The objective is to find, among 12 films that contain silver, a crystal whose electron affinity is 5.22 eV within 0.07 eV. Each candidate is calculated separately with PBEsol in the unnamed plane-wave code. For each candidate, the mean nearest-neighbour distance is already known from previous calculations and is listed below.

| candidate | crystal structure | film | mean nearest-neighbour distance (Å) |
|---|---|---|---|
| Ag2GeTeS2(010) | Imm2 | 11.9 Å | 2.36 |
| In2AgAuO4(11-20) | P-6m2 | 4.9 Å | 2.03 |
| SrAgBiSe3(010) | P2_1/m | 10.4 Å | 2.72 |
| ThAgPO(100) | P4/nmm | 4.0 Å | 2.37 |
| AlGaAg2As2I2(100) | C2 | 6.1 Å | 2.52 |
| Ag6TeO6(11-20) | R-3 | 10.3 Å | 2.04 |
| CdAg2SiS4(100) | I-42m | 13.8 Å | 2.25 |
| TaAgS3(110) | Cmcm | 9.7 Å | 2.43 |
| BaAgBi(11-20) | P6_3/mmc | 9.8 Å | 2.99 |
| Ag2O3(110) | Fdd2 | 12.1 Å | 1.98 |
| Ag2CO3(001) | P2_1/m | 14.8 Å | 1.57 |
| TlAgTe(010) | Pnma | 7.3 Å | 2.88 |

The selection relies on a trend seen in earlier results for films that contain silver: those with a larger mean nearest-neighbour distance mostly have a smaller electron affinity. The first candidate is Ag2O3(110), whose electron affinity comes out as 6.14 eV. To lower the result, the next crystal has a larger mean nearest-neighbour distance: TaAgS3(110), at 2.43 Å. Its calculation gives 5.17 eV. This is the crystal that was sought, and the search ends.